The aim of this part is to find the share of Cl replaced by Br at which the band gap of CsMgCl3 (R-3m) reaches 4.11 eV, to within 0.06 eV, using revTPSS calculations in VASP. For the structures, I used geometries that had been relaxed earlier with r2SCAN. Only the settings 0, 11.1, 55.6, 77.8 and 100 % were available for the runs.

I started with a run at 0 %, which gives 5.37 eV.

Run one used an end setting and came out too high. That leaves settings on one side only. Next is 11.1 %, which gives 5.03 eV.

Drawing a straight line through the last two results, the target would be reached at about 41 %. The closest setting available is 55.6 %, and it gives 4.50 eV.

The last two runs give a straight line that meets the target at roughly 88 %, and the run at the closest available setting, 77.8 %, gives 4.29 eV.

A linear estimate from the last two runs puts the target near 97 %, so I chose the nearest available setting, 100 %, where the result is 4.09 eV.

This value is sufficiently close to the target, and so no further runs were needed.